Find the strain along [11-20] under uniaxial stress for which the volume per atom of Ga7InSe7S (P3m1) is 24.88 Å³, to within 0.02 Å³. The volume per atom comes from SevenNet-0+D3(BJ) calculations in SevenNet. The available settings are -1, 0, +1 and +2 %. There are no runs at any other setting.

Starting point: 0 %, which gives 25.01 Å³. We know that stretching a crystal usually gives it more volume. With the current value too high, that points to -1 %, and the run there gives 24.88 Å³. That is within the tolerance, so the search stops here.